For SiGeO4 (Fmmm), we search for the pressure that gives a lattice parameter b of 12.308 Å, with a tolerance of 0.040 Å. The calculations use PET-OMat-S+D3(BJ) in UPET 0.3.1. The settings we are able to run are 0, 4, 8, 12 and 16 GPa, and no others.

At 0 GPa, our first calculation gives 12.888 Å. A value that is too high has to be corrected, and because pressure usually shortens the lattice parameters, the correction means going to 8 GPa. That run gives 12.510 Å. From the last two runs, a linear estimate puts the target at roughly 12.3 GPa. We run at 12 GPa, as close as we can get, and obtain 12.331 Å. This value is close enough to the target, and we stop after three runs.